At which share of Ga replaced by Al does Ga3Tl3TeSe5 (Cm) have a lattice parameter c of 9.6098 Å? We accept a deviation of 0.0030 Å. The calculations use r2SCAN+D3(BJ) in VASP. Only the settings 0, 33.3, 66.7 and 100 % can be used for the runs.

First we calculate at 0 %. This gives 9.5475 Å. The first setting was at the edge of the range. Its result is too low. The remaining settings all lie on one side of it. Next comes 66.7 %, which gives 9.5909 Å. We draw a straight line through the last two results. It meets the target at about 96 %. We run at 100 %, the closest setting we have, and get 9.6079 Å. That meets the target of 9.6098 Å. No more runs are needed.